The question is at which biaxial strain in the (0001) plane the density of SiO2 (P3_121) reaches 2.79 g/cm³. A tolerance of 0.01 g/cm³ is allowed. Calculations with non-SCC DFTB in DFTB+ 25.1 answer it. We can run the calculation at -1.5, 0, +1.5 and +3 %, and at no other setting.

The search begins at 0 %. This gives 2.71 g/cm³.

The value so far is too low. We know that stretching a crystal usually lowers its density. The next setting is therefore -1.5 %. It gives 2.79 g/cm³. This is close enough. The search is complete after two runs.